Question: at which share of Cd replaced by Zn does the volume per atom of CdO (rock salt) reach 12.66 Å³, within 0.20 Å³? Answered with PBE calculations in SIESTA. Runs are limited to 0, 25, 50, 75 and 100 %.

First run at 75 %: 11.06 Å³. The value is below the target, and the direction is not yet known. Second run at 50 % gives 11.92 Å³.

On a straight line through the last two runs, the target falls at about 28 %. The run at 25 %, closest to that, gives 12.67 Å³. That is near enough to 12.66 Å³, so the search ends after three runs.